The workflow varies the pressure for Y4Sb2Te3 (P-43m). It stops when the calculated volume per atom is within 0.6 Å³ of 39.8 Å³. All runs use r2SCAN in the unnamed plane-wave code. Calculations are restricted to the settings 0, 2, 4 and 8 GPa.

The starting setting is 0 GPa. The calculated value there is 41.1 Å³.

The current value is too high. It is known that pressure lowers the volume per atom. The search therefore moves to 4 GPa, which gives 36.5 Å³.

The linear estimate through the two latest points is 1.1 GPa. Rounded to an available setting, this is 2 GPa. The calculation there gives 38.2 Å³.

The search ends without a match. The settings 0 GPa and 2 GPa are adjacent, and their results bracket the target of 39.8 Å³. Neither is close enough. The nearest result is 41.1 Å³, from 0 GPa. Interpolating linearly between them gives about 0.9 GPa.